Target bulk modulus among crystals that contain yttrium

Among 15 crystals that contain yttrium, one with a bulk modulus of 57 GPa ± 6 GPa is to be found. r2SCAN calculations in VASP are made for one candidate at a time. From earlier calculations, the following values of formation energy are available for the candidates:

```
candidate         structure  formation energy (eV/atom)
YHg               CsCl type                     -0.6112
YScC3N6                  Cm                     -0.9255
Y2O3                  P-3m1                     -3.8834
YCuO3      cubic perovskite                     -2.1059
YSc2InN4               P2/m                     -1.5562
SrYPb6                Fm-3m                     -0.4176
YPb3             Cu3Au type                     -0.3876
Y3TlP4                Pm-3m                     -1.2591
ThY3             Cu3Au type                      0.0451
Y3AlP4                Pm-3m                     -1.3544
YB6                   Pm-3m                     -0.4669
YSc4N5                 Immm                     -2.1353
Y3ScP4                Pm-3m                     -1.8051
YAs               rock salt                     -1.8439
Y3GaP4                Pm-3m                     -1.2788
```

Among crystals that contain yttrium, a higher formation energy has mostly been found together with a lower bulk modulus in earlier results. The choice of the next candidate was guided by this.

For YSc2InN4, the first candidate, a bulk modulus of 191 GPa is calculated. Too high a value is found, so the search moves to a higher formation energy. For ThY3, with 0.0451 eV/atom, 41 GPa is obtained. Fitting a straight line to the last two results gives a formation energy of about -0.1257 eV/atom. So YPb3 is next, at -0.3876 eV/atom. Its result is 55 GPa. This crystal matches the target of 57 GPa within the tolerance and is taken as the result of the search.